The biaxial strain in the (0001) plane that brings CuAgCl2 (P3m1) to the wanted mean nearest-neighbour distance

You want to know what biaxial strain in the (0001) plane brings the mean nearest-neighbour distance of CuAgCl2 (P3m1) to 2.448 Å, give or take 0.001 Å. I find out with GFN1-xTB in tblite 0.8.0. Keep in mind that the setup allows 0, +1.2, +2.4 and +3.6 % and nothing else.

I start at 0 % and get 2.429 Å. At this point the result is too low, and stretching a crystal usually moves its atoms apart. That points to +2.4 %, and the run there gives 2.442 Å.

The linear estimate from the last two runs puts the target at about +3.5 %. At +3.6 %, the closest setting I can use, the value is 2.449 Å. That is within the tolerance, and the search stops here.